For Fe3CoNi5Pt3 (Pmm2), the question is which biaxial strain in the (001) plane gives a density of 12.342 g/cm³, within 0.010 g/cm³. Calculations with PBE, run in VASP, are used to answer it. For this question, results exist at -2.25, -1.5, -0.75 and 0 % only.

The search starts at 0 %, and the value there is 12.265 g/cm³.
Because stretching a crystal usually lowers its density, a result that is too low tells us which side to search on. The next run uses -0.75 % and gives 12.345 g/cm³.
That result is close enough to the target of 12.342 g/cm³, and no further runs are needed.